The aim is the biaxial strain in the (0001) plane that brings the minimum direct gap of BaSr2Ti3O9 (P-3m1) to 1.858 eV within 0.020 eV. The calculations use PBEsol in VASP 6.6.1. Calculations are available only at 0, +0.8, +1.6 and +2.4 %.

Starting at 0 %, we obtain 2.039 eV. The first run sat at the edge of the available settings and exceeded the target. The search therefore moved inward to +0.8 %, where the result was 1.985 eV. From the last two runs, a linear estimate puts the target at about +2.68 %. The closest available setting is +2.4 %, which gives 1.814 eV. The target falls between the values at +0.8 % and +2.4 %. A run at the intermediate setting +1.6 % gives 1.899 eV. Neither +1.6 % nor +2.4 % reaches 1.858 eV within the tolerance, although the two neighbouring settings bracket it. A linear fit through both results gives about +1.99 %. The best available setting is +1.6 %, with 1.899 eV.